Among 14 bismuth-doped crystals that contain silicon, one is sought with a substitution energy of 0.826 eV, within 0.100 eV. Since each substitution energy must be calculated with PBEsol in VASP 6.6.1, the candidates are taken one by one.

The distance to the site's neighbours of each candidate is known from earlier calculations and is listed in the following table.

```
candidate   crystal structure                                                              defect  mean distance to neighbours (Å)
ZnCu2SiSe4                I-4                                          Bi-doped, cell of 32 atoms                            2.722
SrSi2                  P4_332                                          Bi-doped, cell of 24 atoms                            2.752
TiSi                     Cmmm                                          Bi-doped, cell of 32 atoms                            2.892
SiGe4Sn3                   Cm                                          Bi-doped, cell of 32 atoms                            2.791
Si6Ge7Sn                   R3                                          Bi-doped, cell of 42 atoms                            2.714
Si5C3                      Pm                                          Bi-doped, cell of 32 atoms                            2.251
CoNiSi           half-Heusler                                          Bi-doped, cell of 24 atoms                            2.464
SiGe              zinc blende                                          Bi-doped, cell of 32 atoms                            2.700
Zr3SiO8                  Cmmm                                          Bi-doped, cell of 24 atoms                            2.227
Ru4SiGe3                   R3                                          Bi-doped, cell of 32 atoms                            2.624
SiGe5N8                  R-3m                                          Bi-doped, cell of 28 atoms                            2.121
SnSiO4                 C222_1                                          Bi-doped, cell of 24 atoms                            2.117
Si2Ge                   P-3m1  Bi-doped, +1% biaxial strain in the (0001) plane, cell of 24 atoms                            2.660
Pd2Si            antifluorite                                          Bi-doped, cell of 24 atoms                            2.692
```

Since earlier results for bismuth-doped crystals that contain silicon show that a larger distance to the site's neighbours mostly comes with a lower substitution energy, the candidates are chosen with this in mind.

1. The first candidate is Bi-doped Si2Ge, and its substitution energy comes out as 1.453 eV.
2. The result exceeds the target. The next candidate therefore has a larger distance to the site's neighbours: Bi-doped SrSi2 (2.752 Å), which gives 0.823 eV.

The result falls within the tolerance, and the search among the crystals stops here after two runs.